## Finding a crystal with a given formation energy among crystals of space group I-4 that contain oxygen

Which of 13 crystals of space group I-4 that contain oxygen has a formation energy of −1.84 eV/atom, within 0.06 eV/atom? To answer this, the formation energy of one candidate after another is calculated with PBEsol in GPAW. The mean nearest-neighbour distance of each candidate is already known from earlier calculations and is listed in the table below.

```
candidate   mean nearest-neighbour distance (Å)
Zr2SiGeO8                                 1.797
BNO4                                      1.392
BPO4                                      1.480
BSbO4                                     1.542
YV2InO8                                   1.821
ZrHfGe2O8                                 1.849
ZrHf2TiO8                                 1.974
BAsO4                                     1.513
V2AsPO8                                   1.678
Zn4SiSnO8                                 1.840
Zn4SiGeO8                                 1.784
BaSrZrTiO6                                2.134
HfTiGe2O8                                 1.839
```

The search is guided by a trend seen in earlier results for crystals of space group I-4 that contain oxygen, where a larger mean nearest-neighbour distance mostly comes with a lower formation energy.

The first calculation, for BaSrZrTiO6, yields a formation energy of −3.28 eV/atom. To raise the value toward the target, we move to a smaller mean nearest-neighbour distance with V2AsPO8, whose mean nearest-neighbour distance is 1.678 Å. Its result is −1.80 eV/atom. That value is close enough to the target of −1.84 eV/atom, so this crystal is the one sought.